### Tuning the pressure of Ag (bcc) by volume per atom

For Ag (bcc), the volume per atom is sought at which the pressure equals −5.0 GPa within a tolerance of 0.6 GPa. The calculations use RPBE in VASP. At settings other than 16.632, 19.656, 20.412 and 21.169 Å³, no runs could be done.

A first run is made at 21.169 Å³. It gives −6.0 GPa.

It is known that a smaller volume means a higher pressure. With the current value too low, the search therefore moves to 20.412 Å³, where the result is −4.6 GPa.

This lies within the tolerance, and the search ends after two runs.